For AlAgO2 (P6_3/mmc), which strain along [0001] under uniaxial stress gives a density of 6.20 g/cm³, within 0.01 g/cm³? We answer this with calculations in the unnamed plane-wave code, using r2SCAN. The choice of settings is limited to 0, +1, +2 and +3 %, and no further values can be calculated.

The first run, at 0 %, gives 6.29 g/cm³. The current value is too high. It is known that stretching a crystal usually lowers its density, so the appropriate next step is +1 %, for which the value is 6.25 g/cm³. From the last two runs, a linear estimate places the target near +2.2 %. The run at +2 %, the nearest available, yields 6.20 g/cm³. The result falls within the tolerance, so no further runs are needed. In all, three runs were made.